For SrCaCd4Bi4 (P2/m), the biaxial strain in the (001) plane that gives a density of 7.80 g/cm³, within 0.03 g/cm³, is sought with PBEsol calculations in VASP. Runs can be made at -3, -1.5, 0, +1.5 and +3 % and at no other settings.

Starting at 0 % gives 7.65 g/cm³. Because stretching a crystal usually lowers its density, a value that is too low points to −1.5 %. That setting gives 7.78 g/cm³. That meets the target of 7.80 g/cm³ within tolerance. The search stops here, after two runs.